# Which of the crystals that contain tin has the wanted volume per atom

I looked for a volume per atom of 12.788 Å³, within 0.500 Å³, among 11 crystals that contain tin. Each candidate was calculated in turn, using MACE-MPA-0 in MACE.

The table lists the mean atomic mass of each candidate. These values were known beforehand.

| candidate | structure | mean atomic mass (u) |
|---|---|---|
| SrSnS3 | P6_3/mmc | 61 |
| LaFe3Sn2 | P6/mmm | 91 |
| TiSnPb2O6 | Amm2 | 68 |
| Y4Pt4Ge3Sn | P-43m | 123 |
| SiGeSn4N8 | Pm | 49 |
| TiSnN2 | R-3m | 49 |
| Zn3CdSiSnO8 | R3m | 42 |
| Ta3Nb3Sn2 | R32 | 132 |
| HfSn3Se8 | P1 | 97 |
| Sn4C3O | R-3m | 66 |
| ZnCdSn2As4 | I-4 | 89 |

Among crystals that contain tin, a higher mean atomic mass mostly goes with a larger volume per atom. That guides the choice here. I started with HfSn3Se8, which gave 25.541 Å³. The value was too high, so the next candidate needed a lower mean atomic mass. Zn3CdSiSnO8 has 42 u. Its result was 11.697 Å³. The value was too low, so the next candidate needed a higher mean atomic mass. TiSnN2 has 49 u. Its result was 12.928 Å³. This one fits, so I stopped here.